Target: a volume per atom of 23.255 Å³ for BeTe (zinc blende), within 0.040 Å³. Calculations with GAM in VASP search over strain along [110] under uniaxial stress. Available settings for runs: -2.4, -1.2, 0, +1.2 and +2.4 %, and none in between.

Starting at 0 % gives 23.604 Å³. The value so far is too high. Since stretching a crystal usually gives it more volume, the next run uses −2.4 %, which gives 23.233 Å³. That is close enough to 23.255 Å³, within tolerance, so no further run is made.